## GaAs (zinc blende): adjusting the pressure to match a given volume per atom

The task: find the pressure at which GaAs (zinc blende) has a volume per atom of 23.2 Å³, give or take 0.1 Å³. Each trial is a PBE calculation run in VASP. Only the settings 0, 1.5, 3 and 6 GPa are open to us, so we work with these.

We start at 0 GPa. The result is 23.7 Å³. With the result too high, we use a piece of physics: pressure lowers the volume per atom. That puts the next setting at 3 GPa, and the calculation gives 22.7 Å³. Using a linear estimate through the last two points gives about 1.5 GPa. The nearest setting is 1.5 GPa, and there the value is 23.2 Å³. That is close enough to the target of 23.2 Å³, and we can stop.

The table below lists every run described above, in the order in which it was made.

\begin{tabular}{lr}
\hline
pressure (GPa) & volume per atom (Å³) \\
\hline
0 & 23.7 \\
3 & 22.7 \\
1.5 & 23.2 \\
\hline
\end{tabular}